**Target minimum direct gap among crystals of space group R3m**

The minimum direct gap was to come to 0.553 eV, within 0.070 eV, for one of 9 crystals of space group R3m. The candidates were calculated singly with TPSS in VASP.

The candidates, with their mean nearest-neighbour distance from earlier calculations, were as follows.

\begin{tabular}{lr}
\hline
candidate & mean nearest-neighbour distance (Å) \\
\hline
SnPbTeSe & 3.093 \\
InBN2 & 1.710 \\
MgCdTeS & 2.625 \\
Tl3AsO3 & 2.146 \\
Tl3AsS3 & 2.615 \\
IrHS2 & 1.858 \\
SiGe3 & 2.437 \\
SiC & 1.888 \\
Si3Ge & 2.373 \\
\hline
\end{tabular}

For crystals of space group R3m, a larger mean nearest-neighbour distance had mostly gone with a smaller minimum direct gap in earlier results, and this was used to decide which candidate to try. The first candidate was Tl3AsO3, with a minimum direct gap of 2.085 eV. Too high, so the search moved to a larger mean nearest-neighbour distance, choosing SnPbTeSe at 3.093 Å. It gave 0.224 eV. The value was below the target. A smaller mean nearest-neighbour distance was needed, and MgCdTeS, at 2.625 Å, gave 0.958 eV. The search ended without a match. From the results so far and the rule that guided the search, the wanted crystal was expected to have a mean nearest-neighbour distance between 2.625 Å and 3.093 Å, but none of the untried candidates fell in that range. The closest result was that of SnPbTeSe, at 0.224 eV.